Finding the biaxial strain in the (001) plane at which WSiGe (I4mm) reaches the wanted mean nearest-neighbour distance

I wanted to find the biaxial strain in the (001) plane at which WSiGe (I4mm) has a mean nearest-neighbour distance of 2.6416 Å (tolerance 0.0020 Å), so I ran UPET with PET-OMat-S at several settings. Runs are possible only at -3, -2, -1 and 0 %.

The first calculation was at 0 %. It came out at 2.6489 Å.
The value so far was too high. Since stretching a crystal usually moves its atoms apart, I knew which side to go to, and the next run at −1 % gave 2.6413 Å.
That falls within the tolerance, so I did not need further runs. It took two runs in all.